### Candidates for a target elastic constant C44 among crystals that contain oxygen

Which of 12 crystals that contain oxygen has an elastic constant C44 of 121 GPa within 2 GPa? Candidates are calculated one at a time with PBE in VASP. For each candidate, volume per atom is already available from earlier calculations:

| candidate | volume per atom (Å³) |
|---|---|
| TaInO2 (P-6m2) | 14.38 |
| MgHgO2 (P3m1) | 14.99 |
| YGaO3 (P3m1) | 13.27 |
| Mg2SiSnO6 (R3) | 10.29 |
| Sr4P2O (I4/mmm) | 26.79 |
| CaAs2O6 (P-31m) | 12.01 |
| ZrHfPb2O6 (R3m) | 14.83 |
| HgO (zinc blende) | 18.70 |
| ScInO3 (R32) | 12.65 |
| SiGeO4 (I-4m2) | 9.84 |
| AlIn3O6 (R3) | 11.97 |
| Ba2LaSbO6 (Fm-3m) | 16.69 |

Within crystals that contain oxygen, earlier results link a larger volume per atom to a lower elastic constant C44 in most cases. The selection relies on this.

1. First run: CaAs2O6, giving 45 GPa.
2. Since the value falls short of the target, SiGeO4 is chosen next for its smaller volume per atom of 9.84 Å³. Result: 120 GPa.

This crystal is the one sought. The search is complete.